Locating a desired value of maximum zone-centre phonon frequency without LO shift among crystals that contain molybdenum

To find which of 9 crystals that contain molybdenum reaches a maximum zone-centre phonon frequency without LO shift of 282.95 cm⁻¹ to within 20.00 cm⁻¹, candidates were calculated in turn using SevenNet-0+D3(BJ) as implemented in SevenNet 0.13.0.

The volume per atom of each candidate is known from earlier calculations and is listed in the following table.

| candidate | structure | volume per atom (Å³) |
|---|---|---|
| Mo2TeSeS2 | Pm | 20.013 |
| MoTeSe | R3m | 22.383 |
| ZrCuMoO6 | P4_2nm | 11.828 |
| Mo2TeS3 | Imm2 | 19.462 |
| MoTeS | R3m | 20.476 |
| MoO2 | R3m | 11.855 |
| Mo4TeSe7 | Pm | 20.739 |
| WMoSe4 | P-6m2 | 20.116 |
| WMoS4 | P-6m2 | 17.169 |

In earlier results for crystals that contain molybdenum, the maximum zone-centre phonon frequency without LO shift mostly falls as the volume per atom rises, and this relation guided which candidate came next.

The search begins with WMoSe4, which gives 342.65 cm⁻¹. This is too high, so a crystal with a larger volume per atom is taken next: Mo4TeSe7, with a volume per atom of 20.739 Å³. It gives 345.89 cm⁻¹. The result for Mo4TeSe7 moved away from the target, contrary to the rule of thumb, which shows that the volume per atom is not the only factor. As the value is above the target, MoTeSe is chosen next for its larger volume per atom of 22.383 Å³, and it gives 283.78 cm⁻¹. Its result meets the target of 282.95 cm⁻¹ within the tolerance, which identifies it as the crystal sought.